This report follows a search among 13 films with (110) faces that contain silicon. The target is an ionisation energy of 4.88 eV within 0.08 eV, and we calculate each candidate with PBEsol in GPAW.

The candidates and their band gaps, known from earlier calculations, appear in the table.

```
candidate,crystal structure,film,band gap (eV)
SiGe2Sn(110),I-42d,"8.2 Å, H-capped",1.1
Si(110),C2/m,"10.2 Å, H-capped",1.4
SiGe(110),zinc blende,"15.7 Å, H-capped",0.8
SiC(110),zinc blende,"12.3 Å, H-capped",1.7
Si4AsN3O2(110),–,"9 Å, As at the surface",0.9
Mg2Si3GeN6(110),–,"10 Å, Ge at the surface",2.1
Si2Ge(110),C2/m,"11.1 Å, H-capped",1.1
Zn2SiO4(110),I-42d,5.0 Å,2.8
Mg2HgSi3N6(110),–,"10 Å, Hg at the surface",2.1
TiSiO4(110),Imm2,9.7 Å,0.9
Lu2Si2O7(110),C2/m,15.9 Å,4.1
Si3GeC2(110),C222_1,9.1 Å,0.4
MgSiAs2(110),I-42d,4.2 Å,1.1
```

For films with (110) faces that contain silicon, earlier results show that the ionisation energy mostly rises with the band gap, with a larger band gap giving a higher ionisation energy. This steers the search.

We start with Mg2HgSi3N6(110), which gives 5.65 eV.

To bring the value down, we take Si(110), a crystal with a smaller band gap of 1.4 eV. The result is 4.84 eV.

With this result the crystal matches 4.88 eV, and the search stops after two runs.